### Finding the pressure that gives PbS (rock salt) a chosen mean nearest-neighbour distance

The aim here is a mean nearest-neighbour distance of 2.9171 Å for PbS (rock salt), to within 0.0020 Å, by adjusting the pressure. Each trial is a calculation with PET-OMAD-S in UPET. Only the following settings can be computed: 0, 1, 2 and 3 GPa.

We begin at 0 GPa, which gives 2.9524 Å. The value so far is too high. Since pressure usually brings the atoms closer together, the next setting to try is 1 GPa, on the side this points to. It gives 2.9344 Å. If the result changed in a straight line, the target would lie at about 2.0 GPa. The run at 2 GPa, the nearest available setting, gives 2.9178 Å. At 2 GPa we get 2.9178 Å, close enough to 2.9171 Å. The search is complete after three runs.